The target is a minimum optical phonon frequency of 84.99 cm⁻¹, within 3.00 cm⁻¹, among 12 crystals of space group P-3m1. Each candidate's minimum optical phonon frequency is calculated in turn with PET-OMAD-S in UPET. Previous calculations provide the bulk modulus for all candidates, as follows:

```
candidate  bulk modulus (GPa)
CaZn2P2                  72.0
ZrTaN2                  267.1
Cu2Ir                   211.9
Mg3As2                   54.1
KAu3Se2                  15.0
CaCd2P2                  61.5
GaIn2N3                 181.5
Ga3Pt2                  138.7
Hf2TaC3                 255.2
Rb2PtC2                  40.3
Sr2CaTe3                 36.4
Zr2HfN3                 250.8
```

The choice of candidates rests on earlier results for crystals of space group P-3m1: those with a higher bulk modulus mostly have a higher minimum optical phonon frequency. Hf2TaC3 comes first. The calculation gives 112.42 cm⁻¹. The result is above the target, so I took GaIn2N3, with a lower bulk modulus of 181.5 GPa. It gives 107.58 cm⁻¹. The value is too high, so a lower bulk modulus is needed. Ga3Pt2, at 138.7 GPa, gives 84.76 cm⁻¹. This is the crystal I was looking for, so the search ends here.